Picking one of the crystals that contain aluminium by its band gap

Here is our question. Which of 14 crystals that contain aluminium has a band gap of 1.83 eV, within 0.08 eV? We calculate the band gap for one candidate at a time, using r2SCAN in VASP. We already know the mean nearest-neighbour distance for every candidate from earlier calculations. Here they are.

<table>
<tr><th>candidate</th><th>mean nearest-neighbour distance (Å)</th></tr>
<tr><td>Al3InAs4 (P-43m)</td><td>2.486</td></tr>
<tr><td>Al3Ru2 (I4/mmm)</td><td>2.544</td></tr>
<tr><td>AlGa2As3 (P6_3mc)</td><td>2.453</td></tr>
<tr><td>Ti2AlCu (P4/mmm)</td><td>2.733</td></tr>
<tr><td>AlCu (R-3m)</td><td>2.587</td></tr>
<tr><td>Al5GaAs6 (Pmm2)</td><td>2.456</td></tr>
<tr><td>Li2Al3Ag3 (Pmmn)</td><td>2.725</td></tr>
<tr><td>La3Al2FeO9 (Cmmm)</td><td>2.042</td></tr>
<tr><td>MgAl2 (Cmcm)</td><td>2.891</td></tr>
<tr><td>LaAl2SbO6 (I-42m)</td><td>2.009</td></tr>
<tr><td>AlGa3SbP3 (Amm2)</td><td>2.401</td></tr>
<tr><td>AlGa2InP3N (Cm)</td><td>2.166</td></tr>
<tr><td>Al3GaO6 (Cm)</td><td>1.814</td></tr>
<tr><td>SrNbAl2O6 (R32)</td><td>1.951</td></tr>
</table>

We can use earlier results for crystals that contain aluminium. In these, a larger mean nearest-neighbour distance usually comes with a smaller band gap. So the mean nearest-neighbour distance helps us choose. Let us begin with Al3GaO6. Its band gap is 4.52 eV. This result is too high. So we pick a crystal with a larger mean nearest-neighbour distance. We choose Al3InAs4, whose mean nearest-neighbour distance is 2.486 Å. It gives 1.89 eV. This crystal fits. The search is over.